The aim is to find, among 8 crystals of three elements, a crystal with a transverse speed of sound of 2.15 km/s, accepted within 0.09 km/s. Each candidate is calculated separately with PBEsol, using the unnamed plane-wave code.

The search is guided by the mean atomic mass, which is known for each candidate and listed here.

| candidate | structure | mean atomic mass (u) |
|---|---|---|
| NiPd2Sn | P4/mmm | 98 |
| WMoSi4 | Cmmm | 65 |
| Ta4NbMo | C2/m | 152 |
| Al4SnO8 | C2/m | 27 |
| MgRh2O4 | spinel | 42 |
| Ta2Al5Ru | P4/mmm | 75 |
| In4SbP3 | R3m | 84 |
| Ti3TaMn4 | C2/m | 68 |

Earlier results for crystals of three elements show that those with a higher mean atomic mass mostly have a lower transverse speed of sound. The next candidate is chosen with this in mind.

Starting with Ta2Al5Ru, the calculated transverse speed of sound is 3.14 km/s. The result is above the target. The search therefore moves to a crystal with a higher mean atomic mass, NiPd2Sn (98 u), which gives 2.57 km/s. The last result exceeds the target, so Ta4NbMo is calculated next, with a higher mean atomic mass of 152 u. It gives 2.08 km/s. This value matches 2.15 km/s within the tolerance, so this crystal is the one that was looked for.